For Ge4TeSeS2 (Pm), the aim was to find the biaxial strain in the (001) plane at which the minimum direct gap came to 1.77 eV, to within 0.01 eV. This was done by calculations with PBE0@PBE, using GPAW. Before these calculations, the structures had been relaxed with a different method, rev-vdW-DF2. No settings other than -1, 0, +1 and +2 % could be used for the runs.

The value obtained in the first run, at 0 %, was 1.81 eV.
As the result lay above the target and the direction was not yet known, a second run was made at +2 %. This gave 1.90 eV.
The last two runs, joined by a straight line, pointed to about -0.9 %. The next run was therefore made at -1 %, the nearest setting available, and gave 1.75 eV.
Neither of the neighbouring settings -1 % and 0 % gave a result within the tolerance, although the target of 1.77 eV lay between them. Of the two, -1 % was closer, with 1.75 eV. By a straight line between the results, the target corresponded to about -0.7 %.